# Titanium vacancies: a search by defect formation energy

Which of these 10 titanium vacancies has a defect formation energy of 3.34 eV, within 0.10 eV? We calculate the defect formation energy for one candidate at a time, using SevenNet-0 in SevenNet.

Each candidate's outward shift of the neighbours is known from earlier calculations, as shown in this table:

| candidate | crystal structure | defect | mean outward shift of neighbours (Å) |
|---|---|---|---|
| Hf3Ti2Ga3 | P6_3/mcm | Ti vacancy, cell of 31 atoms | -0.049 |
| Ti2N | P4_2/mnm | Ti vacancy, cell of 23 atoms | 0.116 |
| TiBe12 | I4/mmm | Ti vacancy, cell of 51 atoms | 0.017 |
| Zr2HfTi3N6 | Cm | Ti vacancy (site 1 of 3), cell of 35 atoms | 0.105 |
| Ti2MnCo | Heusler | Ti vacancy, cell of 31 atoms | -0.028 |
| Zr3Ti4N7 | C2/m | Ti vacancy (site 2 of 2), cell of 41 atoms | 0.128 |
| Ti3CN2 | P-3m1 | Ti vacancy (site 1 of 3), cell of 47 atoms | 0.059 |
| Zr3HfTi2N6 | P-3m1 | Ti vacancy, cell of 47 atoms | 0.118 |
| TiSiC2 | P3m1 | Ti vacancy (site 2 of 4), cell of 47 atoms | 0.149 |
| TiNbCo4 | F-43m | Ti vacancy, cell of 23 atoms | -0.035 |

For titanium vacancies, a larger outward shift of the neighbours mostly goes with a higher defect formation energy, as earlier results show. That helps us decide which candidate to try.

For the Ti vacancy in Ti2MnCo, the first one we try, the defect formation energy is 2.88 eV.

That is too low, so next we try a crystal with a larger outward shift of the neighbours: the Ti vacancy in TiBe12, whose outward shift of the neighbours is 0.017 Å. It gives 1.31 eV.

This time the rule of thumb did not work: the result for the Ti vacancy in TiBe12 moved away from the target. Other things besides the outward shift of the neighbours matter, and the search goes on. To bring the value up, we go to a crystal with a larger outward shift of the neighbours: the Ti vacancy in Ti2N, at 0.116 Å. This gives 3.45 eV.

If we draw a straight line through the last two results, the target falls at an outward shift of the neighbours of about 0.111 Å. The closest remaining candidate is the Ti vacancy in Zr2HfTi3N6 (0.105 Å), which gives 3.31 eV.

So this is the crystal we were looking for, and the search stops here after four runs.